To find a crystal among 12 crystals of space group P-3m1 with an effective hole mass of 1.43 mₑ, within 0.05 mₑ, the candidates were calculated one by one with mBJ, using VASP. The crystal structures had been relaxed with PBEsol before these calculations were made. Values of the minimum direct gap for all candidates came from earlier calculations and are shown below.

\begin{tabular}{lr}
\hline
candidate & minimum direct gap (eV) \\
\hline
LuYO3 & 6.30 \\
Sr3ZrTi2O9 & 3.44 \\
Al2GaInO6 & 4.83 \\
Zr2SN2 & 2.26 \\
BaMg2Sb2 & 2.05 \\
LuAlO3 & 4.93 \\
Sr3SeO2 & 3.52 \\
Sr3HfTi2O9 & 3.55 \\
LuScO3 & 5.20 \\
BaMg2P2 & 2.40 \\
LaYO3 & 5.12 \\
BaMg2As2 & 2.32 \\
\hline
\end{tabular}

In selecting candidates, I relied on the trend found earlier for crystals of space group P-3m1: those with a larger minimum direct gap mostly showed a larger effective hole mass.

The calculation for LaYO3, the first candidate, gave 9.03 mₑ.

To bring the value down, the search moved to a smaller minimum direct gap: BaMg2Sb2, with 2.05 eV, gave 0.30 mₑ.

The last two results, joined by a straight line, pointed to a minimum direct gap of about 2.45 eV. The nearest remaining candidate, BaMg2P2 with 2.40 eV, gave 0.45 mₑ.

From the last two results, a straight line suggested a minimum direct gap of about 4.69 eV. Among those left, Al2GaInO6 was nearest at 4.83 eV, and its result was 1.70 mₑ.

As the result lay above the target, Sr3SeO2 was taken next for its smaller minimum direct gap of 3.52 eV, and it gave 0.78 mₑ.

The result was too low. A candidate with a larger minimum direct gap was therefore chosen, Sr3HfTi2O9 at 3.55 eV, and it gave 1.40 mₑ.

The search therefore ended with this crystal, which came within the tolerance of the target.